# Which of the films that contain oxygen has the wanted work function?

Which of 8 films that contain oxygen has a work function of 4.67 eV, within 0.10 eV? We calculate the work function with LDA in SIESTA, one candidate at a time. We already know the mean nearest-neighbour distance of each candidate from previous calculations. The values are as follows.

```
candidate       crystal structure                     film  mean nearest-neighbour distance (Å)
Ir2SeO3(100)                    –   9 Å, Se at the surface                                 2.01
Ca4SbPO(100)                 I4mm                   11.3 Å                                 2.50
Mg2ZnSnO4(001)                  –  12 Å, Sn at the surface                                 2.08
VO2(001)                 P4_2/mnm                    4.2 Å                                 1.79
Ca2CuO3(001)                 Immm                   12.0 Å                                 2.03
Ru2SeO3(100)                    –   9 Å, Se at the surface                                 1.99
Rh2O3(0001)                  R-3c                    4.7 Å                                 1.93
BaHfO2(11-20)                 R3m                    7.3 Å                                 2.11
```

The choice follows a trend seen in earlier results for films that contain oxygen. Those with a larger mean nearest-neighbour distance mostly have a smaller work function. Our first choice, Ca4SbPO(100), yields 2.64 eV. The value is too low. Next comes BaHfO2(11-20), whose mean nearest-neighbour distance of 2.11 Å is smaller, and it gives 1.41 eV. The value for BaHfO2(11-20) departs from the target, against expectation. We keep in mind that the mean nearest-neighbour distance is only a guide, and go on. Since the value lies below the target, we move to a smaller mean nearest-neighbour distance and take VO2(001), at 1.79 Å. It yields 4.67 eV. With this crystal the search is complete after three runs, since it is the one we are looking for.